### Target lattice parameter a for Zn2CdHg3O6 (P3m1): search over pressure

At which pressure does the lattice parameter a of Zn2CdHg3O6 (P3m1) come to 3.365 Å, within 0.009 Å? Calculations with PET-MAD-S 1.6 in UPET 0.3.1 are used to answer this. Runs can be performed at 0, 3, 6, 9 and 12 GPa, and at no other setting.

Run 1 is made at 0 GPa and gives 3.415 Å. It is known that pressure usually shortens the lattice parameters. As the value was too high, the search moved to 6 GPa, and the result was 3.316 Å.

From a straight line through the two latest runs, the target lies at about 3.0 GPa. The nearest setting available is 3 GPa. It gives 3.364 Å. This lies within the tolerance of the target value, and the search ends here.

The table below lists all runs described above, in the order in which they were made.

| pressure (GPa) | a (Å) |
|---|---|
| 0 | 3.415 |
| 6 | 3.316 |
| 3 | 3.364 |